Which of 13 crystals of space group Cm reaches a volume per atom of 29.7 Å³, within 0.7 Å³? To answer this, the volume per atom is calculated with optB88-vdW in SIESTA, one candidate after another. The mean atomic mass of each candidate is already known and is listed in the table below.

| candidate | mean atomic mass (u) |
|---|---|
| Si3Ge4Sn2C | 62.4 |
| TaVCdO6 | 48.9 |
| Cd3Te2S | 104.1 |
| Mg2ZrGeN4 | 33.6 |
| NbVO5 | 32.0 |
| Ge7SnTe8 | 103.0 |
| Al2CoNi | 42.9 |
| Zr2HfMoN4 | 64.1 |
| AlIn2B3As6 | 61.5 |
| Hg6Se5S | 135.9 |
| CoNiCu2 | 61.2 |
| Cd6Se5S | 91.8 |
| GaSbTeSe2 | 95.4 |

Earlier results for crystals of space group Cm show that those with a higher mean atomic mass mostly have a larger volume per atom, and this trend guides the choice of candidates.

The search opens with Cd3Te2S, for which the volume per atom comes to 32.7 Å³. The result is too high, so a candidate with a lower mean atomic mass is needed, and Cd6Se5S, at 91.8 u, gives 29.3 Å³. The search concludes with Cd6Se5S, which reaches 29.3 Å³ and so meets the target of 29.7 Å³ after two runs.